The aim is to find the strain along [1-100] under uniaxial stress that brings the uniaxial stress of ZnAlSbTe (R3m) to -0.982 GPa, within a tolerance of 0.100 GPa. The calculations are carried out with PBEsol in VASP. Only the settings -2, -1, +1 and +2 % were available for the calculations.

The series began at -1 %, with a result of -0.705 GPa.

Given that more stretching needs more tensile stress, a value that is too high indicates on which side the next setting should lie. Accordingly, -2 % was chosen and gave -1.404 GPa.

No available setting gives a result within the tolerance. The two settings on either side of the target of -0.982 GPa are -2 % and -1 %, and the closer of them is -1 %, which gave -0.705 GPa. Linear interpolation between their results indicates a setting of about -1.4 %.